### Screening of crystals that contain gallium for a given maximum zone-centre phonon frequency without LO shift

This search aims to identify, among 13 crystals that contain gallium, one whose maximum zone-centre phonon frequency without LO shift equals 517.81 cm⁻¹ within 20.00 cm⁻¹. The maximum zone-centre phonon frequency without LO shift of each candidate is computed individually with PET-OMat-S in UPET. Earlier calculations provide the bulk modulus for every candidate. These values are given in the following table.

```
candidate           bulk modulus (GPa)
Y2GaRe4GeC2 (Amm2)                 185
Ga4SbAs2N (Pm)                      63
Sc4Ga2PtIr (R-3m)                  111
VGaC2 (P6_3mc)                     154
Ga2S3 (R-3c)                        83
AlGa5As5P (Pm)                      64
GaInP2 (P3m1)                       66
Ga5P4N (Imm2)                       83
AlGaInN3 (P2_1)                    157
AlGa3BiAs3 (Pm)                     51
Al2Ga3As4P (R3m)                    65
SrTiGa4 (P6/mmm)                    57
YSc2GaN4 (I4/mmm)                  176
```

Earlier results show a trend for crystals that contain gallium: those with a higher bulk modulus mostly have a higher maximum zone-centre phonon frequency without LO shift. Candidates are chosen with this in mind.

For Ga2S3, the first candidate, the result is 342.04 cm⁻¹.

Since the value falls short of the target, the next candidate should have a higher bulk modulus. The calculation for Sc4Ga2PtIr, whose bulk modulus is 111 GPa, gives 242.78 cm⁻¹.

The result for Sc4Ga2PtIr moved away from the target, contrary to the rule of thumb, which shows that the bulk modulus is not the only factor. The search continues. To bring the result up, a candidate with a higher bulk modulus is needed. The next calculation is for YSc2GaN4, with a bulk modulus of 176 GPa, and gives 507.61 cm⁻¹.

With this result inside the tolerance, the search identifies this crystal as the one sought.